At what strain along [001] under uniaxial stress does the volume per atom of SnSiO4 (C2) reach 18.886 Å³, to within 0.020 Å³? In this example we answer that question with MACE-MPA-0 calculations in MACE. You cannot pick any setting you like, though. A run can be carried out at 0, +1, +2 and +3 % only.

The first run, at 0 %, gives 18.755 Å³. At the moment the value is too low. It helps to recall that stretching a crystal usually gives it more volume. Following this, we choose +2 %, and the result is 19.027 Å³.

Using a linear estimate based on the last two runs, the target should lie at about +1.0 %. We try +1 %, the nearest available setting, which gives 18.893 Å³. This is within the tolerance, so the search ends here.

To sum up, the following table gathers the runs described so far, listed in the order in which they were done.

| strain (%) | volume per atom (Å³) |
|---|---|
| 0 | 18.755 |
| 2 | 19.027 |
| 1 | 18.893 |